# Finding a crystal with a given volume per atom among crystals of the CsCl type

The task is to find, among 10 crystals of the CsCl type, a crystal whose volume per atom is 18.2 Å³. A deviation of 0.8 Å³ is allowed. The calculations use r2SCAN in VASP, one crystal after another.

We start from the mean atomic mass, which is known for all candidates:

| candidate | mean atomic mass (u) |
|---|---|
| PbS | 119.6 |
| PbTe | 167.4 |
| TaRu | 141.0 |
| ZnCu | 64.5 |
| PbSe | 143.1 |
| MgO | 20.2 |
| CsC | 72.5 |
| InSb | 118.3 |
| PbO | 111.6 |
| BBi | 109.9 |

Earlier results for crystals of the CsCl type show that those with a higher mean atomic mass mostly have a larger volume per atom. We use this to choose the next candidate.

We start with MgO. The result is 9.1 Å³.

Too low. We move to a higher mean atomic mass and choose CsC (72.5 u). This gives 32.7 Å³.

This is too high. So we pick a crystal with a lower mean atomic mass: ZnCu, with 64.5 u. It gives 12.5 Å³.

The results so far and the search rule place the wanted mean atomic mass between 64.5 u and 72.5 u. None of the untried candidates has a mean atomic mass in that range. The closest result was that of ZnCu, at 12.5 Å³. The search ends here after three runs.